## Selection of films with (100) faces that contain oxygen by ionisation energy

The target is an ionisation energy of 5.008 eV, with a tolerance of 0.090 eV. The candidates are 10 films with (100) faces that contain oxygen. The ionisation energy comes from PBE calculations in Quantum ESPRESSO 7.5, one crystal at a time. Earlier calculations give the mean nearest-neighbour distance of each candidate. They are listed below.

```
candidate        crystal structure                     film  mean nearest-neighbour distance (Å)
Ga2O3(100)                    C2/m                    6.1 Å                                1.886
AlGa3O6(100)                     –  12 Å, Al at the surface                                1.875
NbMnO4(100)                  I-4m2                    3.9 Å                                1.863
TaNbO5(100)                 Pmn2_1                    7.7 Å                                1.867
ZrGeO4(100)                  I-4m2                    3.9 Å                                1.880
LiGeBO4(100)                   I-4                    9.1 Å                                1.578
Ti2O3(100)                    Pnma                    3.9 Å                                1.955
ZrO2(100)                 P4_2/nmc                    5.4 Å                                2.063
AlIn2Cu3O6(100)               C2/m                   14.3 Å                                1.893
ZrTiO4(100)                   C2/m                   15.4 Å                                1.979
```

Within films with (100) faces that contain oxygen, the ionisation energy is mostly lower where the mean nearest-neighbour distance is larger. Earlier results show this trend. It guides which candidate comes next. The first candidate is NbMnO4(100). Its ionisation energy comes out at 6.617 eV. This is too high. A crystal with a larger mean nearest-neighbour distance is next: ZrTiO4(100), with 1.979 Å. It gives 6.003 eV. Too high. ZrO2(100) is chosen next for its larger mean nearest-neighbour distance of 2.063 Å. The result is 4.951 eV. This crystal is the match. The search took three runs.